To find which of 9 films that contain germanium reaches an ionisation energy of 6.47 eV, to within 0.09 eV, the candidates go through PBE calculations in VASP one at a time. The structures themselves come from an earlier relaxation with LDA.

The table shows the band gap for every candidate, taken from earlier calculations.

| candidate | crystal structure | film | band gap (eV) |
|---|---|---|---|
| MgGeO3(11-20) | R-3 | 9.8 Å | 2.79 |
| SiGe2C(11-20) | R3m | 3.5 Å | 0.71 |
| GeO2(0001) | P3_121 | 9.4 Å | 2.97 |
| Ge2SnTe2Se(11-20) | P3m1 | 8.3 Å | 0.57 |
| Si2Ge3Sn(11-20) | P3m1 | 8.0 Å, H-capped | 1.16 |
| Cs2GeCl6(111) | Fm-3m | 5.7 Å | 2.54 |
| SiGe2Sn(11-20) | P3m1 | 6.1 Å, H-capped | 1.87 |
| Zn2GeS4(101) | I-42m | 14.0 Å | 2.57 |
| Ge5Te4S(010) | Cm | 8.1 Å | 0.59 |

Within films that contain germanium, earlier results link a larger band gap to a higher ionisation energy in most cases. That link steers the choice. For GeO2(0001), the first candidate, the result is 8.06 eV. The result lies above the target. We move to a crystal with a smaller band gap, Si2Ge3Sn(11-20) (1.16 eV), and get 4.50 eV. Since the result is too low, the search turns to MgGeO3(11-20), whose band gap is larger at 2.79 eV. Its result is 6.91 eV. If the last two results are joined by a straight line, the target falls at a band gap of roughly 2.49 eV. Of the remaining crystals, Cs2GeCl6(111) (2.54 eV) is nearest, and it yields 6.52 eV. This is the crystal the search was looking for, found after four runs.